Using PBEsol in GPAW 26.7.0, we calculate the formation energy of 14 crystals of space group Cmmm one at a time until one reaches −1.8376 eV/atom, within 0.1000 eV/atom.

The following table gives the mean atomic mass, already available for all candidates.

| candidate | mean atomic mass (u) |
|---|---|
| ZnCd3Se4 | 89.81 |
| NbAl | 59.94 |
| Ba3ZrTi2O9 | 49.53 |
| MnCo2Pt5 | 143.53 |
| TaCr | 116.47 |
| NbPO4 | 31.31 |
| MnCo | 56.94 |
| Sn4TeSeS2 | 93.19 |
| Al8Ni6CuAg | 46.21 |
| Ti4C3 | 32.50 |
| Ti3SiO8 | 24.97 |
| MnMoO4 | 35.81 |
| HfTi2VO8 | 37.76 |
| AlIn | 70.90 |

The choice of candidates is guided by earlier results for crystals of space group Cmmm, in which a higher mean atomic mass usually came with a higher formation energy.

A first calculation on Ti3SiO8 yields −2.9596 eV/atom.

Since the value is too low, we move to a crystal with a higher mean atomic mass, namely MnCo at 56.94 u. Its result is 0.1496 eV/atom.

A straight line through the last two results puts the target at a mean atomic mass of about 36.51 u. Among the remaining candidates, MnMoO4 comes nearest, at 35.81 u, and it gives −1.8561 eV/atom.

That crystal meets the target within the tolerance, so the search concludes here, having taken three runs.